Search for a specified ionisation energy among films with (110) faces

This memo describes a search among 10 films with (110) faces for one with an ionisation energy of 5.51 eV, within 0.10 eV. Candidates are calculated one by one with PBE in VASP.

The candidates and their band gap, as obtained in earlier calculations, are listed in the table below.

```json
[
  {"candidate": "NaH(110)", "crystal structure": "rock salt", "film": "3.4 Å", "band gap (eV)": 2.9},
  {"candidate": "BaSe(110)", "crystal structure": "rock salt", "film": "4.7 Å", "band gap (eV)": 2.5},
  {"candidate": "Li2Se(110)", "crystal structure": "antifluorite", "film": "17.0 Å", "band gap (eV)": 3.1},
  {"candidate": "YSc2In2N5(110)", "crystal structure": "I4mm", "film": "9.4 Å", "band gap (eV)": 0.4},
  {"candidate": "GdVO4(110)", "crystal structure": "I4_1/amd", "film": "5.1 Å", "band gap (eV)": 2.9},
  {"candidate": "InAs(110)", "crystal structure": "zinc blende", "film": "17.5 Å", "band gap (eV)": 0.3},
  {"candidate": "Cs2PtBr4Cl2(110)", "crystal structure": "–", "film": "8 Å, Cl at the surface", "band gap (eV)": 1.8},
  {"candidate": "Ga3Sb2P(110)", "crystal structure": "–", "film": "13 Å, P at the surface", "band gap (eV)": 0.2},
  {"candidate": "ScAsO4(110)", "crystal structure": "I4_1/amd", "film": "9.7 Å", "band gap (eV)": 3.2},
  {"candidate": "RbBr(110)", "crystal structure": "rock salt", "film": "9.9 Å", "band gap (eV)": 3.7}
]
```

Previous results for films with (110) faces suggest that a larger band gap is mostly accompanied by a higher ionisation energy. The next candidate is chosen on this basis. The search begins with NaH(110). Its ionisation energy is calculated as 4.28 eV. Since the result falls short of the target, the next candidate should have a larger band gap. This is RbBr(110) (3.7 eV), which gives 5.48 eV. This is the crystal in question, and no further candidates are examined.